The following runs, performed with HSE06 in VASP 6.6.1, seek the biaxial strain in the (010) plane that brings the band gap of Cu2SiSe3 (Cc) to 1.54 eV, with a tolerance of 0.01 eV. All structures used here were previously relaxed with r2SCAN. Calculations are available only at the following settings: -2.4, -1.6, -0.8 and 0 %.

Starting at 0 %, the value obtained is 1.42 eV. At the extreme setting used first, the value was too low. This leaves only the settings on one side to be tried. The run at -0.8 % gives 1.48 eV. The straight line defined by the last two runs meets the target at approximately -1.60 %. The next run is therefore made at -1.6 %, the nearest available setting, giving 1.54 eV. This value meets the target of 1.54 eV within the tolerance, which concludes the search.